Finding the share of Pt replaced by Pd that gives YbPt5 (P6/mmm) a chosen shear modulus

At which share of Pt replaced by Pd does the shear modulus of YbPt5 (P6/mmm) reach 43.39 GPa, to within 0.60 GPa? Calculations with SevenNet-0 in SevenNet 0.13.0 are used to find out. The choice of settings is limited to 20, 60, 80 and 100 %, and no further values can be calculated.

At 80 %, the starting point, the result is 45.10 GPa.
The result exceeds the target, but it does not tell us which way to go. A second run at 60 % gives 48.08 GPa.
Drawing a straight line through the last two results, we expect the target at about 91 %. The nearest setting we can use is 100 %. It gives 42.08 GPa.
Since 80 % and 100 % are adjacent settings whose results lie on opposite sides of 43.39 GPa, and neither is close enough, no setting satisfies the tolerance. The best available is 100 %, which gives 42.08 GPa. Linear interpolation suggests the target would lie at about 91 %.

The table below lists every run described above, in the order in which it was carried out.

```
share replaced (%)  shear modulus (GPa)
80                                45.10
60                                48.08
100                               42.08
```